Among 10 films with (110) faces, one with an ionisation energy of 7.15 eV, within 0.09 eV, is sought. The ionisation energy is obtained with PBE in VASP, one candidate per run. The calculations use geometries relaxed earlier with PBEsol. For each candidate, the band gap from earlier calculations is given below.

\begin{tabular}{lrrr}
\hline
candidate & crystal structure & film & band gap (eV) \\
\hline
Zn2SO(110) & P4/mmm & 7.1 Å & 0.504 \\
CsBr(110) & CsCl type & 6.0 Å & 3.974 \\
ScAlGaN3(110) & I4mm & 6.5 Å & 1.484 \\
Lu2Si2O7(110) & C2/m & 15.8 Å & 4.239 \\
AlSb(110) & zinc blende & 13.1 Å & 0.619 \\
Al3Sb2P(110) & Cmc2\_1 & 12.5 Å & 1.243 \\
Ba3Ca2S5(110) & – & 11 Å, Ca at the surface & 1.417 \\
BeO(110) & P4\_2/mnm & 11.4 Å & 5.448 \\
InP(110) & zinc blende & 16.6 Å & 1.038 \\
InCuSe2(110) & I-42d & 8.2 Å & 0.702 \\
\hline
\end{tabular}

For films with (110) faces, earlier results link a larger band gap with a higher ionisation energy in most cases. Candidates are picked on that basis.

AlSb(110) is calculated first and gives 4.82 eV. Since the value is below the target, a crystal with a larger band gap is chosen next. This is BeO(110) (5.448 eV), which gives 7.14 eV. The value falls inside the tolerance. This is the crystal the search was for.